Screening films with (100) faces that contain nitrogen by band gap

The target is a band gap of 3.70 eV, with a tolerance of 0.10 eV. There are 14 films with (100) faces that contain nitrogen to choose from. Each band gap comes from a PBE calculation in VASP. Previously calculated values of the mean nearest-neighbour distance are shown below. Each row is one candidate.

| candidate | crystal structure | film | mean nearest-neighbour distance (Å) |
|---|---|---|---|
| YSc2Al2N5(100) | C2/m | 9.2 Å | 2.00 |
| Sc5AlN6(100) | C2/m | 9.4 Å | 2.08 |
| Si2CN4(100) | Aea2 | 11.1 Å | 1.49 |
| VWN2(100) | Imm2 | 7.1 Å | 2.06 |
| ZrTiN2(100) | Pmmn | 6.2 Å | 2.04 |
| Sc5GaN6(100) | C2/m | 13.5 Å | 2.19 |
| HfTiN2(100) | P4/nmm | 7.8 Å | 2.09 |
| Ga2InN3(100) | Cmc2_1 | 15.0 Å | 1.97 |
| Ga3AsN2(100) | I-4m2 | 5.3 Å | 2.03 |
| Al2Ga3SbN6(100) | – | 10 Å, Sb at the surface | 1.91 |
| ZrHf5N6(100) | C2/m | 4.8 Å | 2.17 |
| TaWN2(100) | Imm2 | 8.8 Å | 2.14 |
| Cs2C2SN2O(100) | – | 8 Å, O at the surface | 1.76 |
| Sc4InN5(100) | I4/m | 7.2 Å | 2.12 |

For films with (100) faces that contain nitrogen, earlier data link mean nearest-neighbour distance and band gap in opposite directions. A larger mean nearest-neighbour distance mostly comes with a smaller band gap. The search follows this link. The first candidate is HfTiN2(100). Its band gap comes out as 0.00 eV. The value falls short of the target. The search moves to a smaller mean nearest-neighbour distance. Si2CN4(100) has 1.49 Å and gives 3.73 eV. This crystal reaches 3.70 eV within the tolerance. The search stops here.